## Search among crystals of space group F-43m for a set band gap

Among 10 crystals of space group F-43m, one with a band gap of 1.012 eV (tolerance 0.200 eV) is sought. The band gap is calculated candidate by candidate using SCAN in GPAW. The crystal structures were relaxed beforehand with PBE. Each candidate's mean atomic mass is available beforehand and is given in the table.

| candidate | mean atomic mass (u) |
|---|---|
| SiGeO4 | 27 |
| ZrSiO4 | 31 |
| VFeCoGe | 60 |
| GaNiCuPt | 97 |
| SnSiO4 | 35 |
| HfSiO4 | 45 |
| VFeIrGe | 93 |
| ZnAl4CdO8 | 30 |
| GaNiCuAu | 97 |
| ZnIn4HgS8 | 70 |

For crystals of space group F-43m, previous results suggest that the band gap is mostly smaller when the mean atomic mass is higher, and the candidates are chosen with this in mind.

The first calculation, for VFeIrGe, gives a band gap of 0.000 eV. The value is below the target. The next candidate has a lower mean atomic mass: ZnIn4HgS8, at 70 u, which gives 1.082 eV. This is the crystal that matches 1.012 eV, so the search finishes here.